We want to find the biaxial strain in the (001) plane that brings the strain normal to the plane of Ge2CSO (Cc) to -0.23 %, give or take 0.05 %, using MACE-MPA-0 in MACE. Runs can be done at -1.5, -0.75, +0.75 and +1.5 %, but not at any setting in between or beyond.

A first calculation at -0.75 % yields 0.26 %. Physics helps here: a crystal that is stretched in a plane usually gets thinner across it. As the current value is too high, we move to +0.75 %. The result is -0.23 %. That meets the target of -0.23 %. The search is complete after two runs.